Searching over the thickness of a film with (10-10) faces for a wanted electron affinity of Rb2SnF6 (P-3m1)

The task is to find the thickness of a film with (10-10) faces at which Rb2SnF6 (P-3m1) has an electron affinity of 2.133 eV. A deviation of 0.030 eV is allowed. Each run uses PBEsol in SIESTA. Structure relaxation was done separately, with PBE. The runs are limited to 5.4, 10.7, 16.1 and 21.4 Å.

A first run at 5.4 Å gives 1.734 eV. The first run was made at an extreme setting. Its result was too low. That leaves only the settings on one side. The next choice is 10.7 Å, which gives 2.144 eV. This result matches 2.133 eV within the tolerance. So the search is complete.